## Finding a wanted band gap among crystals that contain oxygen

I sought, among 11 crystals that contain oxygen, a crystal with a band gap of 3.4 eV within 0.1 eV. The band gap was computed with PBEsol in CP2K, one candidate at a time.

I begin with the mean nearest-neighbour distance of the candidates, known from earlier calculations and given in the table below.

| candidate | mean nearest-neighbour distance (Å) |
|---|---|
| W2S3O3 (C2/m) | 2.004 |
| LiInO2 (P4_12_12) | 1.981 |
| La5AlO9 (P3m1) | 2.312 |
| TiO2 (P6_222) | 1.812 |
| HfTiO4 (C2/m) | 1.946 |
| KHgO (C2/m) | 2.403 |
| LiScO2 (P4_12_12) | 1.971 |
| Ti3SiO8 (C2/m) | 1.856 |
| NaNbO3 (R3c) | 2.005 |
| SiGeO4 (Cm) | 1.663 |
| AuSn2BiO6 (Pmm2) | 2.108 |

Earlier results for crystals that contain oxygen show that those with a larger mean nearest-neighbour distance mostly have a smaller band gap. I use this to guide the choice of the next candidate. The first candidate is LiInO2, with a band gap of 1.7 eV. Too low. The next choice is therefore TiO2, with a smaller mean nearest-neighbour distance of 1.812 Å. Its result is 3.4 eV. I stop here, since this crystal meets the target of 3.4 eV.